The task is to find, among 11 crystals that contain nickel, one whose density is 5.310 g/cm³ within 0.300 g/cm³. Calculations use MACE-MPA-0 in MACE 0.3.16, one crystal at a time.

The table gives the known mean atomic mass for every candidate.

```json
[
  {"candidate": "FeCoNiPd (Pmm2)", "mean atomic mass (u)": 69.97},
  {"candidate": "NiIrW2 (Pmm2)", "mean atomic mass (u)": 154.65},
  {"candidate": "Fe3Co2Ni2 (Cm)", "mean atomic mass (u)": 57.54},
  {"candidate": "Ni3PtSi4 (P2_1)", "mean atomic mass (u)": 60.44},
  {"candidate": "AlNiCu3 (Cm)", "mean atomic mass (u)": 55.26},
  {"candidate": "MnCo2Ni2Pt3 (P4mm)", "mean atomic mass (u)": 109.43},
  {"candidate": "NiAuSn2 (P-3m1)", "mean atomic mass (u)": 123.27},
  {"candidate": "RbNiP3O9 (R3)", "mean atomic mass (u)": 27.22},
  {"candidate": "Co3NiCu2 (Cm)", "mean atomic mass (u)": 60.43},
  {"candidate": "Ni6PtSn (P4/mmm)", "mean atomic mass (u)": 83.24},
  {"candidate": "Al5Ni2Pt2Ir (Cm)", "mean atomic mass (u)": 83.47}
]
```

Earlier results for crystals that contain nickel show that those with a higher mean atomic mass mostly have a higher density. This guides the choice here.

1. The first candidate is FeCoNiPd. Its density comes out at 9.282 g/cm³.
2. That is too high, so a crystal with a lower mean atomic mass is next: RbNiP3O9, at 27.22 u. It gives 2.887 g/cm³.
3. A straight line through the last two results puts the target at a mean atomic mass of about 43.42 u. Of those left, AlNiCu3 comes nearest (55.26 u) and gives 7.416 g/cm³.

No match found. The expected mean atomic mass runs from 27.22 u to 55.26 u, based on the results so far and the search rule. No untried candidate lies in this interval. The nearest result was that of AlNiCu3, at 7.416 g/cm³.